I am looking for a crystal among 9 crystals of four elements whose maximum zone-centre phonon frequency without LO shift is 713.53 cm⁻¹, within 20.00 cm⁻¹. Each candidate is calculated in turn with PBE in the unnamed plane-wave code.

The volume per atom of each candidate is known from earlier calculations and is listed below.

<table>
<tr><th>candidate</th><th>structure</th><th>volume per atom (Å³)</th></tr>
<tr><td>Ti2SnPb3O9</td><td>P4mm</td><td>14.501</td></tr>
<tr><td>ZnPbTeSe</td><td>P3m1</td><td>33.701</td></tr>
<tr><td>BaMnBiP</td><td>I4/mmm</td><td>27.556</td></tr>
<tr><td>Li2CdGeSe4</td><td>I-42m</td><td>25.201</td></tr>
<tr><td>Ba2ZnMoO6</td><td>Fm-3m</td><td>13.683</td></tr>
<tr><td>NaMg2Ta3O10</td><td>P4/mmm</td><td>14.207</td></tr>
<tr><td>AlCuSiSe4</td><td>I-4</td><td>23.294</td></tr>
<tr><td>Li2MgSiS4</td><td>Pmn2_1</td><td>20.505</td></tr>
<tr><td>La2GaFeO6</td><td>R-3</td><td>12.327</td></tr>
</table>

The choice is guided by earlier results for crystals of four elements. In these, crystals with a larger volume per atom mostly have a lower maximum zone-centre phonon frequency without LO shift.

First candidate: AlCuSiSe4, with a maximum zone-centre phonon frequency without LO shift of 398.04 cm⁻¹. Too low, so I pick NaMg2Ta3O10, whose volume per atom is smaller at 14.207 Å³. Its result is 887.44 cm⁻¹. Since the value is too high, a larger volume per atom is needed. Li2MgSiS4 has 20.505 Å³ and gives 520.39 cm⁻¹. Below target. The next choice is Ti2SnPb3O9, with a smaller volume per atom of 14.501 Å³, giving 853.88 cm⁻¹. Summary after four runs: the search found no crystal. With 713.53 cm⁻¹ as the target, the search rule and the results in hand place the wanted volume per atom between 14.501 Å³ and 20.505 Å³, and no remaining candidate has a value there. The closest result was 853.88 cm⁻¹, for Ti2SnPb3O9.